Here's a search for the thickness of a film with (001) faces at which SiGeN2O (P2_1) has an electron affinity of 3.773 eV (tolerance 0.009 eV). All runs are PBEsol, done in VASP 6.6.1. Only 4.8, 9.6, 14.4 and 19.2 Å are available as settings for the runs, so intermediate values can't be checked directly.

The first run, at 9.6 Å, gives 3.848 eV.

That's too high, and from one run there's no telling which way to go, so the second run is at 14.4 Å. It gives 3.778 eV. That's within the tolerance, so the search is done.